**Choice of thickness of a film with (0001) faces for a required surface energy in Li3Ga2 (R-3m)**

The surface energy of Li3Ga2 (R-3m) depends on the thickness of a film with (0001) faces. Target: 1.906 J/m², tolerance 0.002 J/m². Each run is a PBEsol calculation in VASP 6.6.1. The run grid is fixed at 4.6, 9.2, 13.8 and 18.4 Å. Points between these settings cannot be run.

Start at 18.4 Å. Result: 1.916 J/m². Too high on the first run, which used an end setting. The remaining settings all lie on one side. Next: 13.8 Å. Result: 1.913 J/m². Moving the right way, but not yet there. Next run: 9.2 Å. It gives 1.907 J/m². The result is close enough to 1.906 J/m². The search ends here, after three runs.